Search among crystals that contain oxygen for a target volume per atom

Sought is the crystal among 8 crystals that contain oxygen with a volume per atom of 17.8 Å³, within 0.2 Å³. The volume per atom is calculated one candidate at a time with PBE in VASP. The mean atomic mass, already known for each candidate, is listed below.

```
candidate  structure  mean atomic mass (u)
Bi3O              P1                   161
Ag2BiO2         Immm                    91
Mg3SiO         Pm-3m                    23
Mg2ZnO3         Cmmm                    27
As3O2       P6_3/mmc                    51
MgO             P3m1                    20
PbTiO3          P4mm                    61
Ga2GeO         P-6m2                    57
```

The choice is guided by a trend seen in earlier results for crystals that contain oxygen: the mean atomic mass and the volume per atom mostly rise together.

First, Ga2GeO is calculated. Its volume per atom is 15.4 Å³. Too low. A higher mean atomic mass is chosen next, that of Ag2BiO2 (91 u), which yields 17.8 Å³. With two runs made in total, this crystal is identified as the one sought.